# The static permittivity of crystals of space group I-4: a screening study

The task is to find, among 12 crystals of space group I-4, a crystal with a static permittivity of 9.70, within 0.20. Candidates are calculated one at a time with PBE in Quantum ESPRESSO.

Values of band gap for all candidates are available from previous calculations:

| candidate | band gap (eV) |
|---|---|
| AlPO4 | 5.7 |
| Al2CuAgS4 | 1.6 |
| SiGeS4 | 2.4 |
| KLi2AgF4 | 2.7 |
| Si5GeN8 | 3.6 |
| BeSO4 | 6.9 |
| InPS4 | 2.3 |
| Sc2CdS4 | 2.4 |
| AlNO4 | 5.7 |
| Mg2SiSnN4 | 2.0 |
| BeCdSi2P4 | 1.4 |
| AlAsO4 | 4.2 |

Among crystals of space group I-4, those with a larger band gap have mostly had a lower static permittivity in earlier results, and the search uses this as a guide.

The first candidate is SiGeS4, with a calculated static permittivity of 8.18. Since the value falls short of the target, a crystal with a smaller band gap is chosen next. This is BeCdSi2P4, at 1.4 eV, which gives 12.27. A linear estimate based on the last two results points to a band gap of about 2.0 eV, and Mg2SiSnN4, the nearest remaining candidate at 2.0 eV, yields 9.69. This matches the target within the tolerance, so this crystal is the one sought.